### Screening crystals of three elements for a chosen volume per atom

To find the crystal among 10 crystals of three elements whose volume per atom is 14.291 Å³, within 0.400 Å³, the candidates were calculated one by one with VASP at the r2SCAN level.

The mean atomic mass of every candidate is already known and is listed in the table below.

```
candidate  structure  mean atomic mass (u)
GeSnN2         I-42d                 54.84
HfNb3O8         Immm                 48.77
Zn4Se3S         P3m1                 66.31
Fe2CoSi        F-43m                 49.68
MgMoN2      P6_3/mmc                 37.07
AuHgPd2      Heusler                152.60
MgCd4Ag5      P4/mmm                101.33
CdCO3           Pnma                 34.48
AlBN2             Cm                 16.45
ZrW3Si5           Cm                 87.02
```

Since earlier results for crystals of three elements show that a higher mean atomic mass generally comes with a larger volume per atom, this was used as a guide in the search.

I started with Zn4Se3S, and its volume per atom comes out as 21.948 Å³.

Since the result is too high, I chose a crystal with a lower mean atomic mass next, namely CdCO3 (34.48 u), and it gives 11.923 Å³.

A linear estimate from the last two results places the target near a mean atomic mass of 42.00 u. Among the candidates left, MgMoN2 is closest at 37.07 u, and its result is 9.649 Å³.

This does not fit the rule of thumb, since the result for MgMoN2 is further from the target, which means that more than the mean atomic mass is involved, and the search continues. Since the result is too low, I chose a crystal with a higher mean atomic mass next, namely GeSnN2 (54.84 u), and it gives 14.453 Å³.

Since this result lies within the tolerance, this crystal is the one being looked for, and the search was complete after four runs.